## Tuning the density of La3Pt3Bi4 (I-43d) by biaxial strain in the (001) plane

We seek the biaxial strain in the (001) plane for which the density of La3Pt3Bi4 (I-43d) equals 11.34 g/cm³ within 0.02 g/cm³. The calculations are done with PBEsol using CP2K. Runs were possible only at the settings -1, 0, +1 and +2 %.

At -1 %, the calculation yields 11.56 g/cm³. The result so far is too high. It is known that stretching a crystal usually lowers its density. The next run therefore uses +1 %. It gives 11.35 g/cm³. This value meets the target of 11.34 g/cm³ within the tolerance. The search is complete.